Goal: find the thickness of a film with (110) faces that brings the band gap of MgHgTe2 (I-42d) to 1.22 eV, give or take 0.02 eV. Method: LDA, code: CP2K. Keep in mind that the geometries were taken from an HSE06 relaxation done beforehand. Only 6.8, 9.1, 11.4 and 13.7 Å are available as settings for a run.

We start at 11.4 Å and get 1.31 eV. Above target. To learn which way the value moves, we run at 6.8 Å as well and obtain 1.53 eV.

Going the other way this time, we run at 13.7 Å and obtain 1.22 eV. The result lies within the tolerance, and we stop the search at this point.